**Strain along [11-20] under uniaxial stress as a control on the density of Zr5CuSn3 (P6_3/mcm)**

The aim here is to find the strain along [11-20] under uniaxial stress at which Zr5CuSn3 (P6_3/mcm) attains a density of 7.92 g/cm³, to within 0.01 g/cm³. The density is computed with PET-OMAD-S in UPET 0.3.1. It should be kept in mind that the calculations were restricted to -3, -2, -1 and 0 %.

We begin at 0 %, where the calculation yields 7.88 g/cm³.
The current value is too low, and the physics offers a clear guide here: stretching a crystal usually lowers its density. Following this, the search turns to −2 %, where the value is 7.96 g/cm³.
A straight line through the last two runs reaches the target at about −1.0 %. The nearest available setting is −1 %, which gives 7.92 g/cm³.
With the result now inside the tolerance, the search ends. It required three runs in all.